A search over biaxial strain in the (001) plane for a target in-plane stress of In6As4PN (Pmm2)

At which biaxial strain in the (001) plane does In6As4PN (Pmm2) have an in-plane stress of 0.87 GPa, within 0.20 GPa? We answer this question with PBE calculations in CP2K. For this question, the available settings are -2.4, -1.2, +1.2 and +2.4 %, and we cannot compute any values in between.

We start at -1.2 % and obtain -0.94 GPa.

So far the result is too low. We know that more stretching needs more tensile stress. This points to +1.2 %, which yields 0.87 GPa.

The search stops here, with two runs in total, because this value matches 0.87 GPa closely enough.